On the strain along [001] under uniaxial stress required for a given mean nearest-neighbour distance of Zr3HfO8 (P-4m2)

This section seeks the strain along [001] under uniaxial stress that brings the mean nearest-neighbour distance of Zr3HfO8 (P-4m2) to 2.0882 Å within 0.0006 Å, using a series of PBE calculations in VASP 6.6.1. The set of settings at which calculations were possible is limited to -3, -2, -1 and 0 %.

The first calculation, at −2 %, gives 2.0836 Å. The value lies below the target. To establish the direction in which to proceed, a second run is made at 0 %, with the result 2.0756 Å. A linear estimate from the last two runs places the target near −3.1 %. The closest setting that can be used is −3 %, and there the value is 2.0878 Å. The calculation at −3 %, giving 2.0878 Å, meets the target, and no further runs are required.